**A search among crystals of three elements for a given minimum direct gap**

Which of 10 crystals of three elements has a minimum direct gap of 0.928 eV, within 0.100 eV? The minimum direct gap is calculated for one candidate at a time, with r2SCAN in VASP 6.6.1.

For each candidate, earlier calculations provide the formation energy. These values are given in the table.

| candidate | structure | formation energy (eV/atom) |
|---|---|---|
| MgSc2O4 | I4/mmm | −3.1775 |
| Si2Ge2Sn | Cm | 0.0739 |
| Ga3In2P5 | R3m | −0.4213 |
| BaAgF3 | cubic perovskite | −2.6350 |
| HfTiO4 | R-3m | −3.4484 |
| ZrSi7C8 | P3m1 | −0.2581 |
| LiInO2 | I4_1/amd | −1.9903 |
| Al5As2P3 | C2 | −0.6987 |
| BaMg2Sb2 | P-3m1 | −0.9463 |
| ThSiO4 | I4_1/amd | −3.6774 |

For crystals of three elements, earlier results link the formation energy and the minimum direct gap. A higher formation energy mostly means a smaller minimum direct gap. The choice of candidates follows this rule.

The first candidate is BaMg2Sb2. Its minimum direct gap comes out at 1.929 eV. The value exceeds the target. ZrSi7C8, whose formation energy is higher at −0.2581 eV/atom, is calculated next. It gives 0.895 eV. The value fits the target within the tolerance. The search ends after two runs.